The aim was to find the biaxial strain in the (0001) plane for which the maximum atomic spin moment of MnAg2SiO4 (P-3m1) equals 2.54 μB to within 0.01 μB. To this end, PBE+D3(BJ) calculations were run with GPAW 26.7.0. No runs can be carried out except at 0, +1.5, +3 and +4.5 %.

The first run, at +3 %, gave 2.60 μB. With the value above the target and only one run available, a second point was required. At +1.5 %, 2.57 μB was obtained.

A straight line through the last two runs reaches the target at about 0.0 %. The nearest available setting, 0 %, was used next and gave 2.54 μB. The target of 2.54 μB is thus met within the tolerance, and the search is ended after three runs.

In the table below, each run described above is given in the order of execution.

```
strain (%)  max. spin moment of an atom (μB)
3                                       2.60
1.5                                     2.57
0                                       2.54
```